My aim was to find a crystal among 11 crystals of space group P4/mmm with a net spin moment per atom of 1.069 μB, allowing a deviation of 0.080 μB. Each candidate was calculated separately with PBEsol in Quantum ESPRESSO 7.5.

The table below lists the density of states near the Fermi level of each candidate, taken from earlier calculations.

| candidate | DOS within 0.2 eV of the Fermi level (states/eV per atom) |
|---|---|
| Mn3NiAs | 0.80 |
| Ba2TiVO6 | 0.26 |
| La2VCoS6 | 0.66 |
| CrTlTe2 | 0.47 |
| Mn5Mo3 | 1.33 |
| CoPd | 1.22 |
| Fe6NiPt | 0.91 |
| Ca2TiVO6 | 0.25 |
| HfVCu2O4 | 0.35 |
| Mn3Zn4W | 0.54 |
| Sr2TiVO6 | 0.25 |

Earlier results for crystals of space group P4/mmm show that those with a higher density of states near the Fermi level mostly have a larger net spin moment per atom. I used this to guide my choice.

I began the search with Fe6NiPt and obtained 2.138 μB. This was too high, so I chose a crystal with a lower density of states near the Fermi level next: HfVCu2O4, whose density of states near the Fermi level is 0.35 states/eV per atom. It gave 0.289 μB. A straight line through the last two results puts the target at a density of states near the Fermi level of about 0.59 states/eV per atom. Of the candidates left, Mn3Zn4W (0.54 states/eV per atom) comes nearest, and it gave 1.155 μB. The straight line through the two most recent results meets the target at a density of states near the Fermi level of about 0.52 states/eV per atom. The nearest candidate still left was CrTlTe2 (0.47 states/eV per atom), which gave 1.048 μB. That meets the target of 1.069 μB within the tolerance, so this is the crystal I wanted, found after four runs.